**Finding the right share of O replaced by S for a chosen density in Li2O (antifluorite)**

The question here is which share of O replaced by S brings the density of Li2O (antifluorite) to 2.065 g/cm³, within 0.020 g/cm³. We answer it with PET-OMAD-S calculations in UPET. The possible settings are 0, 25, 50, 75 and 100 %. Runs at other values are not an option.

At 25 %, the first calculation comes out at 1.935 g/cm³.

It is too low so far, but one run alone cannot tell us which way to move. A second run at 75 % gives 1.769 g/cm³.

The result moved away from the target, so we turn around and try 0 %, which gives 2.067 g/cm³.

With this result inside the tolerance, the search is complete after three runs.

If we interpolate between the runs, exactly 2.065 g/cm³ falls at about 0.4 %.